**Tuning the mean nearest-neighbour distance of Si2Ge3C (Imm2) by strain along [001] under uniaxial stress**

Here we look for the strain along [001] under uniaxial stress at which the mean nearest-neighbour distance of Si2Ge3C (Imm2) equals 2.074 Å, within 0.001 Å, based on LDA calculations in the unnamed plane-wave code. Runs are available only at the following settings: -1.5, 0, +1.5 and +3 %.

At 0 %, the starting point, the result is 2.069 Å. Going to +1.5 % is the natural next step, because the value is too low and stretching a crystal usually moves its atoms apart. The run at +1.5 % gives 2.074 Å. That is within the tolerance of the target, so the search ends after two runs in total.